Calculations in GPAW with PBEsol are used here. They should find the biaxial strain in the (0001) plane at which LiAg3 (P6_3/mmc) reaches a density of 8.413 g/cm³, within 0.020 g/cm³. Only a limited set of settings is available. It consists of 0, +1, +2 and +3 %.

The search begins at 0 %, with a result of 8.550 g/cm³. Here the result is too high. It is known that stretching a crystal usually lowers its density. Following this, we try +1 %. It yields 8.461 g/cm³. Next comes a linear estimate. The last two runs point to about +1.5 %. At +2 %, the closest setting, the result is 8.378 g/cm³. So no available setting works. The neighbours +1 % and +2 % bracket 8.413 g/cm³, but both results fall outside the tolerance. +2 % is closest, with 8.378 g/cm³. A straight line through the two results meets the target at roughly +1.6 %.